Target: a density of 4.834 g/cm³ ± 0.009 g/cm³ for NiO2 (Fd-3m). Setting varied: biaxial strain in the (001) plane. Method: MACE-MPA-0, run in MACE. The accessible settings are limited to -3, -2, -1 and 0 %.

At 0 % the first run gives 4.807 g/cm³. -1 % is chosen next, because the value is too low and stretching a crystal usually lowers its density. It gives 4.853 g/cm³. Neither -1 % nor 0 %, which are neighbours, gives a result within the tolerance of the target, although 4.834 g/cm³ lies between their results. The best is -1 % at 4.853 g/cm³. Interpolating linearly gives about -0.6 % for the target.